Which of 11 crystals of space group Pm has a minimum direct gap of 1.86 eV, within 0.05 eV? We calculate the minimum direct gap for one candidate at a time, with PBE in GPAW.

The table below shows the formation energy for each candidate, taken from earlier calculations.

| candidate | formation energy (eV/atom) |
|---|---|
| SiGeSn2O8 | -1.7625 |
| Na2SbH2Br | -0.4793 |
| LaLu2BiO6 | -2.7926 |
| NbBiTe5 | 0.0394 |
| Zn2Pb2Se3S | -0.4743 |
| Na2SbH2Cl | -0.5162 |
| KLaAl2As2 | -0.4906 |
| Mg4TeSe2S | -1.1836 |
| Na2SbH2I | -0.4028 |
| Zn8Te3Se2S3 | -0.6159 |
| Ga4Te2SeS | -0.3956 |

Among crystals of space group Pm, a higher formation energy mostly goes with a smaller minimum direct gap, as earlier results show. This guides our next pick.

We start with Ga4Te2SeS. The result is 1.19 eV. We need a higher value, so we move to a lower formation energy. Mg4TeSe2S has -1.1836 eV/atom and gives 1.85 eV. So this crystal is the one we want. The search ends.